How the biaxial strain in the (11-20) plane controls the band gap of TaNbAg2O6 (R3)

We want the biaxial strain in the (11-20) plane at which TaNbAg2O6 (R3) has a band gap of 1.643 eV, give or take 0.009 eV. To find it we run PBEsol calculations with the unnamed plane-wave code. What we have to work with is a fixed set of settings, namely 0, +0.8, +1.6 and +2.4 %.

The first run is at +1.6 %, and it comes out at 1.576 eV. That is too low, and from a single run we can't tell which way to move, so the second run goes at 0 %. It gives 1.723 eV. A straight line through the last two runs reaches the target at about +0.87 %. The nearest setting we can use is +0.8 %, and it gives 1.642 eV. So we have hit the target of 1.643 eV within the tolerance, and it took three runs in total.